Goal: find, among 10 crystals of four elements, a crystal whose effective electron mass is within 0.03 mₑ of 0.38 mₑ. The effective electron mass of each candidate is calculated separately with r2SCAN+D3(BJ) in GPAW 26.7.0. Lattice parameters and atomic positions were fixed at the values from an r2SCAN relaxation.

For each candidate, the band gap is known from earlier calculations:

| candidate | band gap (eV) |
|---|---|
| CsCdAs3O6 (R3) | 3.047 |
| Zn2Al3InO8 (R-3m) | 3.459 |
| CsCaIBr2 (P4/mmm) | 4.795 |
| LiAgGeS3 (P2_1) | 2.051 |
| Ga3InCd2S8 (C2) | 1.516 |
| K4ZnAsP (R3m) | 1.225 |
| AlGaIn2P4 (Cm) | 1.668 |
| KAgGeS3 (P2_1) | 2.349 |
| CsHgAs3O6 (R3) | 2.018 |
| NaAgGeS3 (P2_1) | 1.845 |

Earlier results show a trend for crystals of four elements. Those whose band gap is larger mostly have a larger effective electron mass, and this guides the selection. The first candidate is CsCaIBr2, with an effective electron mass of 0.66 mₑ. That is too high, so a crystal with a smaller band gap comes next: CsCdAs3O6, with a band gap of 3.047 eV. It gives 0.90 mₑ. Against expectation, CsCdAs3O6 moves the result away from the target. The band gap is therefore not the only factor, and further candidates follow. Since the value is above the target, the next candidate has a smaller band gap: K4ZnAsP at 1.225 eV, giving 0.28 mₑ. The last two results, on a straight line, place the target near a band gap of 1.519 eV. We take Ga3InCd2S8, the closest of the rest at 1.516 eV, and obtain 0.24 mₑ. The result for Ga3InCd2S8 departs from the expected trend, which shows that the band gap is only a rough guide. The search proceeds. To bring the value up, LiAgGeS3 is chosen for its larger band gap of 2.051 eV. It yields 0.38 mₑ. LiAgGeS3 meets the target with 0.38 mₑ, after five runs.